Calculations with PBE in CP2K were used to locate the biaxial strain in the (11-20) plane at which the density of CrW4 (R-3m) came to 17.76 g/cm³, within 0.03 g/cm³. Only the settings -3, -2, -1 and 0 % were available for the calculations.

The starting point was 0 %, with a result of 17.15 g/cm³. The value obtained so far was too low. Since stretching a crystal usually lowers its density, the search moved to -1 %, which gave 17.35 g/cm³. Drawing a straight line through the last two points gave an estimate of about -3.0 %. The nearest available setting was -3 %, which gave 17.78 g/cm³. The result was accordingly accepted as matching the target of 17.76 g/cm³, and the search was stopped.